# A target ionisation energy among films that contain phosphorus

The task is to identify which of 10 films that contain phosphorus reaches an ionisation energy of 4.99 eV within 0.10 eV. Calculations with PBEsol in the unnamed plane-wave code treat one candidate at a time.

For each candidate, the band gap is known from earlier calculations and is given below.

| candidate | crystal structure | film | band gap (eV) |
|---|---|---|---|
| AlGaIn2As3P(010) | Cm | 6.2 Å | 0.36 |
| SrCaCu2P2(11-20) | P-3m1 | 6.0 Å | 0.44 |
| GaPO4(110) | C222_1 | 5.0 Å | 4.46 |
| SbPO4(010) | P2_1/m | 14.6 Å | 3.68 |
| AlGaSbP(11-20) | R3m | 8.3 Å | 0.86 |
| Ga5As3P2(11-20) | R3m | 7.9 Å | 0.98 |
| K4ZnP2(11-20) | R-3m | 8.4 Å | 0.37 |
| Al2GaAs2P(11-20) | P3m1 | 7.9 Å | 1.06 |
| Al2GaAsP2(010) | Imm2 | 9.8 Å | 0.74 |
| AlGaInP3(110) | C222_1 | 15.9 Å | 0.70 |

Among films that contain phosphorus, a larger band gap mostly goes with a higher ionisation energy, according to earlier results. The search makes use of this.

The search starts with SrCaCu2P2(11-20), whose ionisation energy comes out as 3.91 eV.

To raise the value, the next candidate is Al2GaAs2P(11-20), with a larger band gap of 1.06 eV. Its result is 5.36 eV.

From a linear estimate, the target corresponds to a band gap of about 0.90 eV. The search continues with AlGaSbP(11-20), whose band gap of 0.86 eV is nearest, and obtains 5.03 eV.

This crystal matches the target 4.99 eV, so the search stops here after three runs.